Finding the strain along [0001] under uniaxial stress that gives ZnSiO3 (R32) a target band gap

For ZnSiO3 (R32), we seek the strain along [0001] under uniaxial stress at which the band gap equals 3.285 eV within 0.006 eV, using PBEsol calculations in Quantum ESPRESSO 7.5. For reference, the available settings are -3, -2, -1 and 0 %, and no others.

We begin at -1 %, which gives 3.267 eV. That lies too low. To see how the value responds, a second run follows at -2 %, giving 3.299 eV. No setting meets the target of 3.285 eV. The neighbouring settings -2 % and -1 % give results on either side of it, and both fall outside the tolerance. Of these, -2 % comes closest at 3.299 eV. Interpolating linearly, the target would be reached at about -1.6 %.